At which biaxial strain in the (110) plane does the in-plane stress of Ti3Cu (Cu3Au type) come to 0.87 GPa, within 0.09 GPa? To answer this, PBEsol calculations are run in GPAW 26.7.0 at several settings. Calculations are possible at -1, -0.5, +0.5 and +1 %. Settings in between these values are not covered.

The search starts at +0.5 %, where the result is 0.41 GPa.

Because more stretching needs more tensile stress, and the value so far is too low, the workflow moves to +1 %. This run gives 0.88 GPa. With this result inside the tolerance, the workflow stops, having used two runs in total.